## Which of the crystals that contain aluminium has the wanted Young's modulus

Calculations with PET-MAD-S 1.6 in UPET 0.3.1 are used, one candidate at a time, to find which of 10 crystals that contain aluminium reaches a Young's modulus of 60.1 GPa, allowing 7.0 GPa. The following table gives, for each candidate, the volume per atom obtained in earlier calculations.

```
candidate,structure,volume per atom (Å³)
ZrAl2,cubic Laves,17.4
AlGaSbAs,Cm,25.9
AlGaSbP,P3m1,24.8
Al4CuMo,I4/mmm,17.5
Al2SbP,P-4m2,24.7
LaAlGaSb3,P3m1,34.5
Ti3Al11W2,P4mm,15.3
AlGaIn2Sb4,R3m,32.1
Ti2AlRu,P3m1,15.9
Al3GaPN3,P1,12.6
```

Within crystals that contain aluminium, previous results suggest that a larger volume per atom usually comes with a lower Young's modulus, so the volume per atom serves as a guide. The crystal AlGaSbAs comes first, and its Young's modulus turns out to be 85.7 GPa. The value is too high, which points to a larger volume per atom. The next choice, AlGaIn2Sb4 at 32.1 Å³, yields 59.0 GPa. The value is close enough to the target of 60.1 GPa, so the search ends with this crystal.